For BaSrTi2O6 (R3m), the biaxial strain in the (0001) plane is sought that brings the minimum direct gap to 2.00 eV, within 0.02 eV, using PBEsol calculations in VASP. Calculations are available only at -2, -1, 0, +1 and +2 %.

At -2 %, the first run yields 1.91 eV.

Starting from an end of the range gave a value that was too low. All remaining settings lie on one side, and -1 % is next. The result is 2.00 eV.

That result meets the target of 2.00 eV within the tolerance. The search stops after two runs.